Here the aim was a Young's modulus of 322.44 GPa, within 6.00 GPa, among 8 crystals that contain gallium. Each candidate was calculated in turn at the PET-OMat-S level in UPET 0.3.1.

The volume per atom of each candidate, known from earlier calculations, is listed in the following table.

```
candidate,structure,volume per atom (Å³)
Al5Ga2InAs2P6,P1,22.15
Sc4AlGa3N8,P3m1,13.04
Al3GaIn2P6,Cm,22.61
Lu3Mn3Ga2Si,P-6,18.30
Li18Ga5Si3,P3m1,15.79
TiGaRu2,P4/mmm,14.18
GaAs,zinc blende,23.83
Sc7GaN8,C2/m,11.35
```

Guided by earlier results for crystals that contain gallium, candidates were chosen on the basis that a larger volume per atom mostly goes with a lower Young's modulus among them. The first candidate, GaAs, gives a Young's modulus of 94.53 GPa. With the value below the target, we turned to Sc7GaN8, whose volume per atom is smaller at 11.35 Å³, giving 325.60 GPa. After two runs, Sc7GaN8 gives 325.60 GPa, which meets the target of 322.44 GPa.